We calculate the formation energy of 9 crystals that contain molybdenum one by one with rev-vdW-DF2 in VASP until one reaches -2.1136 eV/atom within 0.0600 eV/atom.

The table below collects the volume per atom of every candidate from earlier calculations.

| candidate | volume per atom (Å³) |
|---|---|
| W2Mo2Te6SeS (Cm) | 23.933 |
| VWMo2O8 (Pmm2) | 11.250 |
| PtMoTe2Se2 (P-6m2) | 22.930 |
| Mo5Se6S4 (P-3m1) | 19.280 |
| NbMo3Te8 (P-6m2) | 25.639 |
| VW2MoS8 (Imm2) | 17.625 |
| WMo3Te5Se3 (Pm) | 23.784 |
| WMoCl4O4 (Pm) | 23.800 |
| WMo3Te7Se (Pm) | 25.072 |

Earlier results establish a rule that holds for crystals that contain molybdenum: the volume per atom and the formation energy mostly rise together. This rule steers the search.

We begin with W2Mo2Te6SeS, which gives -0.2831 eV/atom. The value exceeds the target, so we move to VWMo2O8, whose volume per atom of 11.250 Å³ is smaller. It gives -2.1374 eV/atom. With this value within the tolerance, the search has found its crystal after two runs.